The aim is to find, among 14 crystals of four elements, one with a band gap of 1.877 eV to within 0.100 eV. Candidates are calculated one after another using HSE06@PBE in GPAW 26.7.0. For the relaxation of the structures, which was done first, r2SCAN was used.

Each candidate's mean atomic mass, known beforehand, is given in the following table.

\begin{tabular}{lrr}
\hline
candidate & structure & mean atomic mass (u) \\
\hline
Zr2SiGeO8 & P2/m & 34.26 \\
Rb2SnPbF6 & P4/mmm & 61.08 \\
CdPb3Te2Se2 & Cm & 143.39 \\
CsGeBr2Cl & Cm & 80.16 \\
GaAg2BiO4 & P-3m1 & 69.80 \\
Zn6TeSe3S2 & P2 & 68.41 \\
MgInBiH6 & P3m1 & 39.35 \\
Mg3TeSeS & P3m1 & 51.92 \\
Cd3TeSeS & Cm & 95.98 \\
Cd6Te3Se2S & Cm & 103.94 \\
Sr2ZrPbO6 & Fm-3m & 56.97 \\
KLaSn2O6 & I-42m & 51.14 \\
La2MgSiO6 & P4/mmm & 42.62 \\
NaLi3PbO4 & P-1 & 35.00 \\
\hline
\end{tabular}

Earlier results for crystals of four elements show that those with a higher mean atomic mass mostly have a smaller band gap, and this guides the choice.

Calculation begins with KLaSn2O6, which gives 3.348 eV. Too high a result leads to CsGeBr2Cl, a candidate with a higher mean atomic mass (80.16 u). The calculation gives 1.901 eV. With this value inside the tolerance, the search is complete after two runs.